Finding the pressure that gives Sb (Pm-3m) a chosen density

The goal is to find the pressure that gives Sb (Pm-3m) a density of 7.143 g/cm³, within 0.010 g/cm³. Calculations with PBEsol in VASP 6.6.1 are used for this. Runs are possible only at the following settings: 0, 0.5, 1, 1.5 and 2 GPa.

The search begins at 0 GPa. Here the result is 7.033 g/cm³. So far the result is too low. Since pressure raises the density, the next setting should be 0.5 GPa. The run with 0.5 GPa gives 7.091 g/cm³. A linear estimate from the last two runs puts the target near 0.95 GPa. The closest setting I can use is 1 GPa. The result there is 7.147 g/cm³. This value is close enough to 7.143 g/cm³. No further runs are needed.